# Search for a wanted band gap among crystals of space group Pbcn

Which of 9 crystals of space group Pbcn has a band gap of 1.30 eV, within 0.20 eV? To answer this, the band gap is calculated with PBE in FLEUR for one candidate after another. All calculations used structures that had been relaxed beforehand with PBEsol.

The following table gives the mean atomic mass of every candidate. These values are known beforehand.

```
candidate,mean atomic mass (u)
GeO2,34.88
HfO2,70.16
ZrO2,41.07
SnO2,50.24
In2O3,55.53
ZnF2,34.46
PbO2,79.73
TiO2,26.62
MgF2,20.77
```

Since earlier results for crystals of space group Pbcn mostly pair a higher mean atomic mass with a smaller band gap, the mean atomic mass of each candidate serves as a guide to its band gap.

We start with ZnF2, which gives 3.73 eV.

Since the value is too high, the next choice is In2O3, with a higher mean atomic mass of 55.53 u. The result is 0.99 eV.

A straight line through the last two results puts the target at a mean atomic mass of about 53.15 u. Of the candidates left, SnO2 comes nearest, at 50.24 u, and it gives 1.30 eV.

This is the crystal the search was looking for.